Runs with optB86b-vdW in VASP 6.6.1 are used to find the biaxial strain in the (0001) plane at which the effective hole mass of Ga4Se3S (P3m1) equals 0.264 mₑ within 0.006 mₑ. The geometries come from an earlier relaxation with PBE+D3(BJ). Calculations are available only at the following settings: -2, -1, 0, +1 and +2 %.

The first run, at +2 %, gives 0.176 mₑ. The opening run took the outermost setting and fell short of the target. This leaves a single direction open. Moving to 0 % gives 0.242 mₑ.

From the last two runs, a linear estimate gives about -0.7 %. The closest available setting, -1 %, yields 0.268 mₑ. With this value inside the tolerance, no further runs are needed.